We want the biaxial strain in the (010) plane at which Zn7HgTe8 (Pm) has a minimum direct gap of 0.87 eV, to within 0.02 eV. To find it we run r2SCAN in VASP at several settings. The setup allows runs at -1.5, 0, +1.5 and +3 % and at nothing in between.

A first calculation at 0 % yields 1.27 eV. Too high, but one point says nothing about the direction. A second run at +1.5 % gives 1.08 eV. Drawing a straight line through the last two points puts the target near +3.2 %. So we go to +3 %, which gives 0.88 eV. The result lies within the tolerance, and we stop the search at this point.